We determine, through calculations with PBEsol in VASP, the strain along [100] under uniaxial stress at which the lattice thermal conductivity at 300 K of AlInP2 (P-4m2) equals 33.81 W/(m K) within 0.07 W/(m K). Only the settings -3.6, -2.4, -1.2 and 0 % were available for the calculations, and any answer must be drawn from them.

Starting at 0 %, the calculation returns 34.61 W/(m K). With the first run at a limit of the range and its value too high, the search could move in one direction only. It turned next to -1.2 %, and the result was 34.08 W/(m K). The previous step moved toward the target without reaching it, so we continue to -3.6 %, which yields 33.16 W/(m K). From the last two runs, a linear estimate puts the target at roughly -1.9 %. At -2.4 %, the closest setting available, the result is 33.79 W/(m K). This meets the target of 33.81 W/(m K) within the tolerance, and the search stops.